This section searches 11 crystals with the zinc-blende structure for a band gap of 1.7 eV, with a tolerance of 0.1 eV. Each candidate is calculated in turn with PBE using GPAW. All calculations start from structures relaxed beforehand with r2SCAN.

The candidates and their known mean atomic mass are listed in the table below.

| candidate | mean atomic mass (u) |
|---|---|
| AgCl | 72 |
| NbN | 53 |
| GaP | 50 |
| GaN | 42 |
| CdS | 72 |
| PtSi | 112 |
| AlN | 20 |
| BN | 12 |
| ScN | 29 |
| CdTe | 120 |
| SiC | 20 |

Among crystals with the zinc-blende structure, a higher mean atomic mass mostly goes with a smaller value of band gap, according to earlier results. The search makes use of this. Starting with CdS, the band gap is found to be 1.1 eV. To raise the value, the next candidate is NbN, with a lower mean atomic mass of 53 u. Its result is 0.0 eV. The calculation for NbN did not bring the result closer to the target, which shows that factors other than the mean atomic mass play a part. The search goes on. To raise the value, the next candidate is BN, with a lower mean atomic mass of 12 u. Its result is 4.5 eV. The last two results, joined by a straight line, point to a mean atomic mass of about 38 u. GaN, with 42 u, is the closest remaining candidate and gives 1.9 eV. A straight line through the last two results places the target at a mean atomic mass of about 44 u. Of the remaining candidates, GaP comes closest with 50 u, and it gives 1.7 eV. This is the crystal that was looked for, and the search ends.